### Choice of biaxial strain in the (0001) plane for a target density in Zr2HfN3 (P-6m2)

The task in this entry is to find the biaxial strain in the (0001) plane at which the density of Zr2HfN3 (P-6m2) comes to 9.540 g/cm³, with a tolerance of 0.010 g/cm³. I use PET-OMAD-S in UPET 0.3.1. Calculations can be done at -0.5, 0, +0.5 and +1 % and at no other settings.

Beginning with -0.5 %, I get 9.686 g/cm³.

The value so far is too high. Since stretching a crystal usually lowers its density, I move to +0.5 %, which gives 9.544 g/cm³. This meets the target of 9.540 g/cm³ within the tolerance, so no further run is needed.